**Which value of the biaxial strain in the (001) plane gives InP (zinc blende) the wanted strain normal to the plane**

At which biaxial strain in the (001) plane does the strain normal to the plane of InP (zinc blende) come to −1.54 %, within 0.30 %? We answered this with PBEsol calculations in GPAW 26.7.0. Only -3, -1.5, +1.5 and +3 % are available as settings for the runs.

A first calculation at −1.5 % yields 1.66 %.

The current result is too high. Because a crystal that is stretched in a plane usually gets thinner across it, the search moved to +1.5 %, which gave −1.70 %.

The target was −1.54 %, and this result is within the tolerance. The search ended after two runs.

An interpolation between the runs places exactly −1.54 % at about +1.36 %.